### Selection from crystals of space group P3m1 that contain copper on the basis of elastic constant C44

For a set of 11 crystals of space group P3m1 that contain copper, a candidate with an elastic constant C44 of 33.11 GPa, within 1.00 GPa, was sought. The calculations were performed with LAMMPS 22 Jul 2025 and EAM, one candidate at a time.

Values of the volume per atom are available from earlier calculations for all candidates and are collected in the following table.

<table>
<tr><th>candidate</th><th>volume per atom (Å³)</th></tr>
<tr><td>Al2CuPt2</td><td>15.481</td></tr>
<tr><td>Ni2CuPt</td><td>11.895</td></tr>
<tr><td>CoCu5Ag2</td><td>13.415</td></tr>
<tr><td>Co3NiCu8Ag4</td><td>13.290</td></tr>
<tr><td>Co3CuAg2</td><td>13.483</td></tr>
<tr><td>Ta2Cu3Ag</td><td>14.790</td></tr>
<tr><td>CoNi2Cu2Pt</td><td>11.801</td></tr>
<tr><td>Al6NiCuPt2</td><td>15.841</td></tr>
<tr><td>Co3Ni4Cu</td><td>11.143</td></tr>
<tr><td>CoCu2Ag</td><td>13.275</td></tr>
<tr><td>CoCu3Pt2</td><td>12.436</td></tr>
</table>

Earlier results for crystals of space group P3m1 that contain copper show that those with a larger volume per atom mostly have a lower elastic constant C44. This trend was used to guide the choice of candidates.

A value of 25.81 GPa was obtained for the first candidate, CoCu5Ag2.

Since the value fell short of the target, CoCu3Pt2, with a smaller volume per atom of 12.436 Å³, was calculated next, yielding 40.76 GPa.

Fitting a straight line to the last two results pointed to a volume per atom of about 12.937 Å³. Next was CoCu2Ag, with 13.275 Å³, the nearest available. Result: 28.61 GPa.

The search did not yield the wanted crystal. According to the rule followed and the results collected, its volume per atom should lie between 12.436 Å³ and 13.275 Å³. No candidate that remains untried has a volume per atom in this interval. The closest result was obtained for CoCu2Ag, for which 28.61 GPa was computed.